Locating, among crystals that contain tungsten, a crystal of given mean nearest-neighbour distance

The question here is which of 9 crystals that contain tungsten has a mean nearest-neighbour distance of 1.82 Å, to within 0.03 Å. I calculated the mean nearest-neighbour distance of the candidates one after another with PW91, using VASP 6.6.1. The following table lists the mean atomic mass, already known for every candidate.

```
candidate	structure	mean atomic mass (u)
WMo2	I4/mmm	125.25
TaWSi3Ge	Amm2	86.95
TaRu3W4	P4/mmm	152.44
PtIr5W6	Pmm2	188.27
WMoO6	P4mm	46.97
VWN2	P3m1	65.70
WMo3	P4/mmm	117.92
AlW	Cmmm	105.41
WSi2	I4/mmm	80.00
```

Within crystals that contain tungsten, earlier calculations show that the mean nearest-neighbour distance mostly rises together with the mean atomic mass, such that a higher mean atomic mass means a larger mean nearest-neighbour distance. The search followed this trend.

My first calculation was for TaRu3W4, giving 2.73 Å.

The result lies above the target, which calls for a lower mean atomic mass. I took WMoO6, at 46.97 u, and its calculation gave 1.82 Å.

This crystal is therefore the one I was looking for.